## Which of the crystals of space group Fm-3m came closest to the wanted minimum direct gap

Which of 12 crystals of space group Fm-3m had a minimum direct gap of 4.26 eV, within 0.10 eV? To find out, we calculated the minimum direct gap of one candidate at a time, using HSE06@PBE in GPAW. As a first step, done beforehand, the crystal structures had been relaxed with PBE. For every candidate, the mean atomic mass was known in advance. It is given in the table below.

```
candidate	mean atomic mass (u)
NaPb2IO6	66
Ba2NbAlO6	49
Sr2NbGaO6	43
KPb2IO6	68
Cs2NaInF6	52
RbPb2IO6	72
Cs2TlSbBr6	107
Cs2HfCl6	73
Li2TaNbO6	38
Cs2RbYCl6	65
SrPb2TeO6	73
Cs2CdHgF6	69
```

Our choice was guided by earlier results for crystals of space group Fm-3m. In those, a higher mean atomic mass had mostly come with a smaller minimum direct gap.

We started with Cs2CdHgF6. Its minimum direct gap was 3.67 eV. We were below the target. Following the rule of thumb, we tried Cs2RbYCl6, whose mean atomic mass of 65 u is lower. The result was 6.23 eV. Since the value was too high, the next candidate needed a higher mean atomic mass. We took KPb2IO6 (68 u), which gave 3.74 eV. The last value was too low, so we looked for a lower mean atomic mass. With 66 u, NaPb2IO6 fit, and it gave 4.24 eV. Its result fell within the tolerance of the target, and we ended the search after four runs.